**Exercise: matching a mean nearest-neighbour distance within a set of crystals of two elements**

Suppose a mean nearest-neighbour distance of 2.2569 Å is required, within 0.0300 Å. Which of 10 crystals of two elements provides it? We calculate candidates one at a time, using UPET 0.3.1 with PET-OMat-S+D3(BJ).

Already available for each candidate is its mean atomic mass, as listed here.

```
candidate	mean atomic mass (u)
AuBr (I4_1/amd)	138.4
ZnSb (Pbca)	93.6
Nb2O5 (C2/c)	38.0
As4Te3 (C2/m)	97.5
AlN (wurtzite)	20.5
In2O3 (R3m)	55.5
HgS (zinc blende)	116.3
GaTe (P6_3mc)	98.7
ZnSe (NiAs type)	72.2
RuSb2 (Pnnm)	114.9
```

Among crystals of two elements, earlier results show that the mean nearest-neighbour distance is mostly larger where the mean atomic mass is higher. This rule guides the search. For Nb2O5, the first candidate, the result is 1.8840 Å. To bring the value up, the next candidate has a higher mean atomic mass: ZnSe (72.2 u). It returns 2.6540 Å. The last two results, joined by a straight line, point to a mean atomic mass of about 54.6 u. Nearest among those left is In2O3 (55.5 u), which yields 2.1395 Å. In this exercise the search finds no crystal. The results so far, read with the guiding rule, narrow the mean atomic mass of the wanted crystal to the range from 55.5 u to 72.2 u. No untried candidate has a value in that range. The best result, 2.1395 Å, belongs to In2O3.